Which of 11 crystals that contain indium had a bulk modulus of 203.43 GPa, within 6.00 GPa? To find out, we calculated the bulk modulus of one candidate at a time, using PBEsol in the unnamed code.

Before starting, we collected the volume per atom of every candidate from earlier calculations, as shown in the following table.

| candidate | structure | volume per atom (Å³) |
|---|---|---|
| Al2In2BiAs3 | Pm | 27.538 |
| Ga2In4As3P3 | P3m1 | 24.946 |
| In2AsP | Pmn2_1 | 26.709 |
| GaIn3As4 | P3m1 | 26.824 |
| Ga2InSb3 | Imm2 | 30.463 |
| Al2Ga3InSb6 | Cm | 29.706 |
| Sc2InN3 | P4/mmm | 11.653 |
| AlGaInN3 | P6_3mc | 12.379 |
| AlGaIn4N6 | P3m1 | 13.930 |
| ScAl2In3N6 | Cm | 13.453 |
| AlGa2InO6 | R3 | 10.131 |

Our choice was guided by earlier results for crystals that contain indium. In those, a larger volume per atom had mostly come with a lower bulk modulus.

We started with Al2Ga3InSb6. Its bulk modulus was 50.25 GPa. Too low. We moved to a crystal with a smaller volume per atom and chose AlGa2InO6, at 10.131 Å³. Its result was 205.02 GPa. This crystal met the target of 203.43 GPa within the tolerance, so we stopped.